# Finding the biaxial strain in the (001) plane that gives AlFe (CsCl type) the wanted mean nearest-neighbour distance

For AlFe (CsCl type), the task is to tune the biaxial strain in the (001) plane until the mean nearest-neighbour distance is 2.495 Å to within 0.001 Å. The calculations were done with PET-OMat-S in UPET 0.3.1. Runs are limited to -0.8, 0, +0.8 and +1.6 %, and no other settings are available.

I started at +1.6 % and got 2.500 Å.
As the value is too high and stretching a crystal usually moves its atoms apart, the search shifts to +0.8 %. That run gave 2.495 Å.
This one is inside the tolerance, which ends the search.